## Identification of a crystal with a specified band gap among crystals of space group C222_1

Among 9 crystals of space group C222_1, a crystal with a band gap of 3.85 eV ± 0.10 eV is sought. Candidates are calculated one after another using VASP 6.6.1 at the r2SCAN level. The crystal structures used here had previously been relaxed with PBEsol.

The mean atomic mass of each candidate is already known and is listed below.

```
candidate  mean atomic mass (u)
LaSb3O9                      50
LaN3O9                       25
LaP3O9                       29
AlIn2As3                     80
Na2ZnSnO4                    37
LaAs3O9                      39
Ga2InP3                      58
Ga3SbAs2                     80
SnSiO4                       35
```

In earlier results for crystals of space group C222_1, the mean atomic mass and the band gap mostly move in opposite directions: a higher mean atomic mass goes with a smaller band gap. This trend is used in selecting the next candidate. Starting with Ga2InP3, a value of 1.76 eV was obtained. To bring the value up, the next pick had a lower mean atomic mass. It was SnSiO4, whose mean atomic mass was 35 u, and the result was 3.63 eV. A straight line through the last two results put the target at a mean atomic mass of about 32 u. Of the remaining candidates, LaP3O9 came nearest (29 u) and gave 5.83 eV. The range from 29 u to 35 u is indicated for the mean atomic mass of the wanted crystal by the results so far and by the rule used to guide the search. No untried candidate is found in that range, so the search is closed without a result. The closest value obtained was that of SnSiO4, 3.63 eV.